Which of 11 crystals of three elements has a minimum direct gap of 1.682 eV, within 0.080 eV? To find out, I calculated the minimum direct gap for one candidate at a time. I used rev-vdW-DF2 in CP2K 2026.2.

Earlier calculations give the formation energy for every candidate. We collect them in the following table.

```
candidate  structure  formation energy (eV/atom)
ZnCdSe2        P-4m2                      -0.618
Cs3RbCl4       Im-3m                      -2.167
Mg3ZnS4         R-3m                      -1.318
Sn2Se3S         P3m1                      -0.332
InBN2           Pmmn                      -0.075
Sr2ZnAs2      I4/mmm                      -0.868
K2PtF6         P-3m1                      -2.226
Mg3PbSe4       P-43m                      -0.936
W2Te3S            Cm                      -0.201
KSnSb         P6_3mc                      -0.364
Mg2SbN3       Cmc2_1                      -0.395
```

Among crystals of three elements, a higher formation energy mostly goes with a smaller minimum direct gap. This is known from earlier results. It helps us choose the next candidate. First, W2Te3S is calculated. The result is 0.932 eV. Since the value is too low, the search moves to a lower formation energy. The next candidate is Mg2SbN3, with -0.395 eV/atom. It gives 1.327 eV. I drew a straight line through the last two results. It meets the target at a formation energy of roughly -0.569 eV/atom. ZnCdSe2 is nearest to this, with -0.618 eV/atom, and gives 0.562 eV. For ZnCdSe2, the value went further from the target. This does not fit the rule of thumb. The formation energy alone does not decide the result. I continued the search. Since the value is too low, the search moves to a lower formation energy. The next candidate is Mg3ZnS4, with -1.318 eV/atom. It gives 1.897 eV. The last result is above the target. So I looked for a higher formation energy. Mg3PbSe4 has a formation energy of -0.936 eV/atom and gives 1.723 eV. The result lies within the tolerance. This crystal is the answer, found after five runs.